Which of 12 crystals that contain nickel has a density of 6.6 g/cm³, within 0.2 g/cm³? The density is calculated for one candidate at a time, with LDA in GPAW 26.7.0.

We already have the mean atomic mass for all candidates:

| candidate | structure | mean atomic mass (u) |
|---|---|---|
| InNi | P6/mmm | 86.76 |
| NiRh2 | P-3m1 | 88.17 |
| Al6NiCu | P-6m2 | 35.52 |
| HfNiSn | half-Heusler | 118.63 |
| NiPtGe2 | Pmn2_1 | 99.76 |
| ZrHfNi2Sn2 | R3m | 104.09 |
| NiPt | WC type | 126.89 |
| Ti2NiMo | Heusler | 62.59 |
| Al3NiRu2 | P-3m1 | 56.96 |
| FeCoNi2 | C2/m | 58.04 |
| Al4Ni2CuAg | P4/mmm | 49.59 |
| NiRu2 | P-3m1 | 86.94 |

For crystals that contain nickel, earlier results help. When the mean atomic mass is higher, the density is mostly higher as well. The choice follows this trend.

We start with FeCoNi2. The result is 9.4 g/cm³.

Above target, so the search turns to a lower mean atomic mass. Al4Ni2CuAg has 49.59 u and gives 6.5 g/cm³.

The result matches 6.6 g/cm³ within the tolerance. The search among the crystals stops here.